# Determination of the biaxial strain in the (001) plane that sets the mean nearest-neighbour distance of Ga2In4As3P3 (Cm)

This section determines the biaxial strain in the (001) plane for which Ga2In4As3P3 (Cm) has a mean nearest-neighbour distance of 2.4922 Å, with a tolerance of 0.0010 Å. The calculations were done with VASP at the PBEsol level. Permitted settings for the runs: -1.5, -1, -0.5 and 0 %.

The search starts at 0 %, with a result of 2.4942 Å. Stretching a crystal usually moves its atoms apart, and the value so far is too high. The next run accordingly uses -1 % and yields 2.4845 Å. Between -1 % and 0 % the result crosses the target, so -0.5 % is chosen next, giving 2.4893 Å. No setting satisfies the tolerance. The neighbouring settings -0.5 % and 0 % bracket the target of 2.4922 Å, and of these 0 % comes closest, with 2.4942 Å. Interpolating linearly between them places 2.4922 Å at about -0.20 %.